Among 11 crystals of four elements, the search looks for one whose volume per atom comes to 24.707 Å³, give or take 0.800 Å³, calculating candidates one by one with PET-MAD-S 1.6 in UPET.

The mean atomic mass of all candidates is already available and is shown below.

```
candidate           mean atomic mass (u)
Cs2LiLaCl6 (Fm-3m)                    62
Y3BePS4 (P-43m)                       48
Pb4Te2SeS (Pmm2)                     149
Ba2NbBiO6 (Pmm2)                      67
Ca4NbBiS8 (C2/m)                      51
ZnCd2SeS2 (Cm)                        72
Ta2Nb3C2N3 (Amm2)                     71
ScGa2In3N6 (C2)                       51
WMo2TeO12 (Cm)                        43
Al2GaIn5Sb8 (Imm2)                   104
K3Cr2AgO8 (P-3m1)                     33
```

Earlier results for crystals of four elements offer a useful guide: among them, a higher mean atomic mass mostly goes with a larger volume per atom. That pattern shapes the choice of which candidate to try.

To start with, Pb4Te2SeS is calculated and gives 31.695 Å³. The value lies above the target. A lower mean atomic mass is needed, and Al2GaIn5Sb8, with 104 u, gives 32.771 Å³. With Al2GaIn5Sb8, the value went the wrong way, which shows that the mean atomic mass is not the only thing that matters. Even so, the search carries on. Since the value is above the target, the search moves to a crystal with a lower mean atomic mass, namely Ta2Nb3C2N3 (71 u), which gives 11.131 Å³. Since the value is below the target, the search moves to a crystal with a higher mean atomic mass, namely ZnCd2SeS2 (72 u), which gives 24.296 Å³. This is within the tolerance of the target value, so this crystal is the answer.